## Finding the thickness of a film with (111) faces that gives V (bcc) a target mean nearest-neighbour distance

For V (bcc), we look for the thickness of a film with (111) faces giving a mean nearest-neighbour distance of 2.51 Å, accepting results within 0.01 Å. The calculations use MEAM in LAMMPS 22 Jul 2025. Runs are possible at 3.4, 7.7, 12 and 16.2 Å and at no other setting.

At 16.2 Å, the initial run yields 2.54 Å. The first run used a setting at the end of the available range, and its result was too high. Only settings on one side therefore remain, and the next to try is 12 Å, which gives 2.51 Å. This lies within the tolerance, so the search ends.